Crystals of space group I-4m2: screening by elastic constant C44

This entry searches 12 crystals of space group I-4m2 for an elastic constant C44 of 87.9 GPa, allowing a deviation of 2.0 GPa. Each candidate is calculated separately with LDA in GPAW.

Listed below is the formation energy of each candidate, as found in earlier calculations.

| candidate | formation energy (eV/atom) |
|---|---|
| BeCd2Te2S | -0.4314 |
| AlIn2AsP2 | -0.3264 |
| AlGa2AsP2 | -0.4282 |
| GaIn2SbAs2 | -0.1583 |
| BeCd2Se3 | -0.5717 |
| MgCd2Te2S | -0.5994 |
| Al2GaSbAs2 | -0.2830 |
| Al2BAs2P | -0.2059 |
| GaB2SbAs2 | 0.1436 |
| Sc2SeO2 | -3.0453 |
| Al2GaAs2P | -0.4574 |
| MgHg2Te3 | -0.3786 |

Earlier results for crystals of space group I-4m2 show that those with a higher formation energy mostly have a higher elastic constant C44. This guides the choice of candidates.

Al2BAs2P is calculated first and gives 66.8 GPa.

The value lies below the target. The search therefore turns to GaB2SbAs2, whose formation energy of 0.1436 eV/atom is higher, and obtains 88.7 GPa.

Since this result is within the tolerance, the crystal in question is the one looked for.